We want the share of Lu replaced by Zr at which LuB2 (P6/mmm) has a transverse speed of sound of 4.248 km/s, to within 0.100 km/s. The runs below use PBEsol in VASP. Keep in mind that the calculations are available at 0, 33.3, 66.7 and 100 % and at no other settings.

At 33.3 %, the result is 4.852 km/s. That is too high, and a single run does not tell us which way to move. A second run at 66.7 % gives 5.492 km/s.

Drawing a straight line through the last two results, the target falls at about 2 %. The nearest setting we can use is 0 %. It gives 4.293 km/s. That result is close enough to the target, and the search ends.

The runs described above are listed here in the order in which they were carried out.

| share replaced (%) | transverse speed of sound (km/s) |
|---|---|
| 33.3 | 4.852 |
| 66.7 | 5.492 |
| 0 | 4.293 |